**Matching the minimum direct gap to a target across films that contain mercury**

One of 11 films that contain mercury is wanted whose minimum direct gap is 1.773 eV within 0.040 eV. The minimum direct gap comes from r2SCAN runs in VASP, one crystal per run.

The candidates and their mean nearest-neighbour distances, as obtained in earlier calculations:

```
candidate          crystal structure   film  mean nearest-neighbour distance (Å)
Zn4HgTe5(11-20)                  R3m  6.5 Å                               2.6216
Cd2HgTe2Se(11-20)               P3m1  4.5 Å                               2.6825
Mg4HgTe5(100)                    I-4  5.1 Å                               2.7033
MgHg2Te3(100)                  I-4m2  4.6 Å                               2.7535
ZnHgTeS(11-20)                  P3m1  4.3 Å                               2.3826
ZnHgSe2(11-20)                   R3m  8.3 Å                               2.4676
HgCdTe2(11-20)                   R3m  7.0 Å                               2.7931
MgBeHgS3(11-20)                 P3m1  3.9 Å                               2.2020
MgCdHgTe3(010)                  Imm2  6.9 Å                               2.7790
ZnHgSeS(11-20)                  P3m1  4.1 Å                               2.3378
ZnBeHgTe3(010)                    Cm  4.3 Å                               2.4735
```

Among films that contain mercury, a larger mean nearest-neighbour distance has mostly gone with a smaller minimum direct gap in earlier results, and the search uses this.

1. MgBeHgS3(11-20) comes first and gives 2.859 eV.
2. Since that is too high, Cd2HgTe2Se(11-20), with a larger mean nearest-neighbour distance of 2.6825 Å, is next. Result: 1.913 eV.
3. From the last two results, a linear estimate puts the target near a mean nearest-neighbour distance of 2.7536 Å. The next candidate is therefore MgHg2Te3(100), with 2.7535 Å. It gives 1.746 eV.

This crystal matches the target value 1.773 eV, so the search stops after three runs.